Calculations with LDA in SIESTA are used to locate the pressure at which the density of ZrSnPb2O6 (I4/m) equals 9.553 g/cm³ to within 0.040 g/cm³. Runs are available only at 0, 4, 8 and 16 GPa.

Run 1 at 0 GPa: 8.844 g/cm³. The result so far is too low. Since pressure raises the density, the next run uses 8 GPa, which gives 9.228 g/cm³.

A straight line through the last two runs reaches the target at about 14.8 GPa. The nearest available setting, 16 GPa, gives 9.569 g/cm³. The value falls inside the tolerance, and the search ends here.

All runs are collected in the following table, in the order of calculation.

| pressure (GPa) | density (g/cm³) |
|---|---|
| 0 | 8.844 |
| 8 | 9.228 |
| 16 | 9.569 |